For MgZn3Cd3O7 (Cm), the strain along [001] under uniaxial stress is varied until the volume per atom reaches 14.17 Å³, within 0.01 Å³. Each value comes from PBE in VASP. Only the settings -1.6, -0.8, 0, +0.8 and +1.6 % are available for runs.

We start at 0 % and obtain 14.14 Å³.

The current result is too low, and stretching a crystal usually gives it more volume. The search therefore moves to +0.8 % and obtains 14.18 Å³.

That is close enough to the target of 14.17 Å³, and no further runs are needed.

Exactly 14.17 Å³ would need about +0.600 %, interpolated from the runs.